Among 12 crystals that contain yttrium, one with an effective electron mass of 0.77 mₑ, within 0.02 mₑ, is sought. Each candidate gets its own LDA (VWN) calculation in FLEUR MaX-R8.1. The crystal structures had been relaxed with PBEsol before these calculations. From earlier calculations, band gap for each candidate is as follows.

| candidate | structure | band gap (eV) |
|---|---|---|
| KYTe2 | R-3m | 1.1 |
| YBO3 | cubic perovskite | 3.0 |
| YInN2 | R-3m | 1.7 |
| YAlO3 | cubic perovskite | 2.8 |
| Y2GaN3 | I4/mmm | 0.6 |
| YScInN3 | Imm2 | 1.1 |
| YAlO3 | Imma | 4.3 |
| YScInN3 | I4mm | 0.5 |
| YAlO3 | P3m1 | 2.9 |
| YAlO3 | I4/mcm | 3.6 |
| YAlInN3 | P2_1 | 2.0 |
| CsYTe2 | R-3m | 1.1 |

In crystals that contain yttrium, band gap is a useful guide, since earlier results mostly pair a larger band gap with a larger effective electron mass.

The search begins with YScInN3 (Imm2), whose effective electron mass is 0.38 mₑ.

That is below the target, so the next candidate should have a larger band gap: YAlO3 (Imma), whose band gap is 4.3 eV. It gives 0.78 mₑ.

That matches the target of 0.77 mₑ within the tolerance. Search done after two runs.